In this example we search 10 crystals that contain tellurium for a Young's modulus of 87 GPa, allowing 2 GPa, and we calculate the Young's modulus of one candidate at a time with MACE-MPA-0 in MACE 0.3.16. Each candidate's volume per atom is already available from earlier calculations, and the table below sets these values out.

| candidate | structure | volume per atom (Å³) |
|---|---|---|
| GaInTe2 | P4/mmm | 28.5 |
| Mn2TeSe | P3m1 | 29.6 |
| Al2TeS | P4/mmm | 21.8 |
| Co3CuTe4 | P2/m | 18.7 |
| CrIn2TeO8 | Cmmm | 12.2 |
| Zn3CdTe2SeS | Pmm2 | 27.3 |
| Mg2ZnBeTe4 | R3m | 30.3 |
| Sc3CuTeSeS3 | P-6 | 31.3 |
| Mg4TeSe3 | P-43m | 28.7 |
| ZnTe | rock salt | 23.9 |

Among crystals that contain tellurium, a larger volume per atom has mostly gone together with a lower Young's modulus in earlier results. We use this trend to decide which candidate to try next.

For the first candidate, Mg2ZnBeTe4, the Young's modulus comes to 47 GPa.

Since the value is too low, the search turns to a smaller volume per atom, choosing ZnTe (23.9 Å³). It gives 58 GPa.

As the last result is too low, we pick Co3CuTe4, whose volume per atom of 18.7 Å³ is smaller, and find 88 GPa.

With this result inside the tolerance, we have found the crystal we were looking for.